Searching crystals of the CsCl type for a target transverse speed of sound

The aim is to find, among 11 crystals of the CsCl type, one with a transverse speed of sound of 2.3 km/s to within 0.1 km/s. Each candidate was calculated in turn with EAM in LAMMPS.

The mean atomic mass is already known for each candidate:

| candidate | mean atomic mass (u) |
|---|---|
| AlNi | 42.8 |
| TiNi | 53.3 |
| TaMo | 138.4 |
| TaFe | 118.4 |
| AgMo | 101.9 |
| WMo | 139.9 |
| FeCo | 57.4 |
| TaW | 182.4 |
| ZrCu | 77.4 |
| AlCo | 43.0 |
| TiMo | 71.9 |

Among earlier results for crystals of the CsCl type, those with a higher mean atomic mass mostly have a lower transverse speed of sound, which guides the choice here.

Starting with TaMo, we obtain 2.5 km/s. Above the target, hence a higher mean atomic mass: WMo, with 139.9 u, gives 3.1 km/s. The result for WMo moved away from the target, against the rule of thumb, so the mean atomic mass is not all that counts. The search continues. A crystal with a higher mean atomic mass is required, as the last value is too high. TaW, whose mean atomic mass is 182.4 u, yields 2.4 km/s. This is the crystal sought, so the search ends here.